Finding the share of Hg replaced by Pb that gives HgS (zinc blende) a target volume per atom

The aim is to find the share of Hg replaced by Pb at which HgS (zinc blende) has a volume per atom of 33.56 Å³ to within 0.50 Å³, using r2SCAN in the unnamed code. We can carry out calculations at 0, 25, 50, 75 and 100 %, and at no other settings.

A first calculation at 50 % yields 30.60 Å³. The value lies below the target, so a second point at 100 % was calculated to fix the direction. It gives 35.96 Å³. The last two points, joined by a straight line, meet the target at about 78 %. We used 75 %, the nearest setting, which gives 33.22 Å³. Close enough to 33.56 Å³, so the search is complete.